**Matching a required band gap within a set of crystals that contain hafnium**

Among 11 crystals that contain hafnium, a crystal with a band gap of 1.903 eV, within 0.200 eV, was sought. Candidates were calculated one after another using HSE06 in VASP 6.6.1. All structures used here had been relaxed beforehand with PBEsol.

The table below gives the known mean atomic mass of each candidate.

| candidate | mean atomic mass (u) |
|---|---|
| HfTiSi2O8 (Imm2) | 34.21 |
| BaSrHfSnO6 (I-4) | 61.81 |
| BaHf2PbO6 (P4/mmm) | 79.75 |
| HfNiGe (half-Heusler) | 103.27 |
| CaHf2PbO6 (Amm2) | 70.03 |
| ZrHf2GeO8 (P2/m) | 54.07 |
| HfSnSe3S (P1) | 94.36 |
| CsHfSb (P4/nmm) | 144.39 |
| Y2Hf2O7 (C2/m) | 58.80 |
| ZrHfO4 (I4_1md) | 55.62 |
| Zr2Hf2TeSe3S4 (P1) | 86.02 |

Earlier results for crystals that contain hafnium showed that those with a higher mean atomic mass mostly had a smaller band gap. This guided the choice of candidates.

The first candidate was ZrHfO4, with a band gap of 5.476 eV. The value was too high. The search moved to a higher mean atomic mass with HfNiGe (103.27 u), which gave 0.749 eV. The last two results, joined by a straight line, suggested a mean atomic mass of about 91.64 u. The next run was therefore for HfSnSe3S, at 94.36 u, and gave 0.327 eV. The result for HfSnSe3S moved away from the target, against the rule of thumb, so mean atomic mass was not all that counted. The search continued. Since the last result fell short of the target, CaHf2PbO6 was tried next, as its mean atomic mass of 70.03 u was lower. It gave 4.406 eV. A straight line through the last two results gave about 84.96 u for the mean atomic mass at the target. The candidate left closest to this was Zr2Hf2TeSe3S4, at 86.02 u, and it gave 2.026 eV. This crystal was within the tolerance of the target, and the search ended after five runs.